**Which of the crystals of space group Cm comes closest to the wanted band gap**

The goal is a crystal with a band gap of 2.56 eV, within 0.10 eV, from among 11 crystals of space group Cm. Each candidate is computed separately using PBE0@PBE in GPAW 26.7.0. Prior to the calculations, each structure was relaxed using LDA.

The table gives the known mean atomic mass for every candidate.

```json
[
  {"candidate": "Al3GaSbAs3", "mean atomic mass (u)": 62.1},
  {"candidate": "Ga3AlN4", "mean atomic mass (u)": 36.5},
  {"candidate": "In2Cd3GeO8", "mean atomic mass (u)": 54.8},
  {"candidate": "Zn5CdO6", "mean atomic mass (u)": 44.6},
  {"candidate": "ZrSiN2O", "mean atomic mass (u)": 32.7},
  {"candidate": "AlGaIn2N4", "mean atomic mass (u)": 47.8},
  {"candidate": "Si7Ge3", "mean atomic mass (u)": 41.4},
  {"candidate": "Zn6Te3SeS2", "mean atomic mass (u)": 76.5},
  {"candidate": "Zn2Al3GaO8", "mean atomic mass (u)": 29.2},
  {"candidate": "Y2HfSiO7", "mean atomic mass (u)": 45.1},
  {"candidate": "GaAlSb2", "mean atomic mass (u)": 85.1}
]
```

The choice is guided by earlier results for crystals of space group Cm. In these, a higher mean atomic mass mostly accompanies a smaller band gap. For the first candidate, Zn2Al3GaO8, the calculated band gap is 5.19 eV. To bring the value down, a candidate with a higher mean atomic mass is taken: Al3GaSbAs3, at 62.1 u. The result is 2.17 eV. A straight line through the two most recent points reaches the target at a mean atomic mass of roughly 57.9 u. The nearest candidate left is In2Cd3GeO8, at 54.8 u, and its result is 2.49 eV. The result matches the target of 2.56 eV within the tolerance. This crystal is the one looked for.